The task is to find the biaxial strain in the (0001) plane that brings the strain normal to the plane of ZnS (wurtzite) to -1.156 %, within 0.100 %, using PET-MAD-S 1.6 in UPET. Before guessing, remember that the setting can only be -2, -1, +1 and +2 %, because those are the runs we are able to do.

The first run, at -1 %, gives 0.637 %. With the value too high, and given that a crystal that is stretched in a plane usually gets thinner across it, the next setting to try is +1 %. It gives -0.617 %. Drawing a straight line through these two points, the target falls at roughly +1.9 %. We go to +2 %, the closest setting we can use, and get -1.207 %. Here the result is inside the tolerance, and the search is done after three runs.